I wanted to find, among 11 crystals with the wurtzite structure, one with a maximum zone-centre phonon frequency without LO shift of 736.74 cm⁻¹ give or take 20.00 cm⁻¹. Each candidate was calculated in turn with PBEsol in Quantum ESPRESSO. From earlier calculations I already had the bulk modulus of each candidate:

```
candidate  bulk modulus (GPa)
BP                        170
BeSe                       80
AgCl                       39
CdO                       102
BeTe                       61
AlP                        87
BeO                       219
MgS                        58
BeS                        97
SnC                       136
GaAs                       69
```

For crystals with the wurtzite structure, earlier results show that those with a higher bulk modulus mostly have a higher maximum zone-centre phonon frequency without LO shift, so I used that to guide the choice.

For CdO, my first candidate, the maximum zone-centre phonon frequency without LO shift is 431.60 cm⁻¹.

To bring the value up, BP is chosen for its higher bulk modulus (170 GPa). Result: 807.93 cm⁻¹.

Fitting a straight line to the last two results, the target should be at a bulk modulus of roughly 157 GPa. The closest remaining candidate is SnC (136 GPa), which gives 640.45 cm⁻¹.

So the search ends without a result this time. Given what I've computed and the rule I followed, a bulk modulus between 136 GPa and 170 GPa is what I'd need, but there's no untried candidate left in that range. The value that came closest was that of BP, 807.93 cm⁻¹, and that was after three runs.